Which of the crystals of four elements meets the formation energy requirement

Which of 12 crystals of four elements has a formation energy of -2.28 eV/atom, within 0.10 eV/atom? To answer this, the formation energy is calculated with MACE-MPA-0 in MACE for one candidate after another.

From earlier calculations, the volume per atom is already known for each candidate. The values are as follows.

| candidate | structure | volume per atom (Å³) |
|---|---|---|
| CaBeSeS | P3m1 | 24.0 |
| NaInCu2O4 | Amm2 | 12.1 |
| Bi2Sb2Te3Se3 | Pm | 32.3 |
| KTi2BiO6 | I-42m | 12.0 |
| KScNb2O6 | Amm2 | 13.5 |
| K2HfSb2S6 | P-3 | 28.0 |
| HfGe2SnO8 | I-4 | 10.6 |
| Al2Ga4PN5 | P3m1 | 12.7 |
| Hf2TiCN2 | I4/mmm | 11.2 |
| Zr2InCoAu | Cmmm | 19.2 |
| Sc4In2BN7 | Imm2 | 11.6 |
| Zr2V3W4Mo | Cmm2 | 16.4 |

Earlier results for crystals of four elements show that those with a larger volume per atom mostly have a higher formation energy. This guides the choice of candidates.

1. Starting with Hf2TiCN2, the calculated formation energy is -1.57 eV/atom.
2. The result is above the target. We therefore move to a crystal with a smaller volume per atom, namely HfGe2SnO8 (10.6 Å³), which gives -2.23 eV/atom.

That value is close enough to -2.28 eV/atom, so this crystal is the one sought, found after two runs.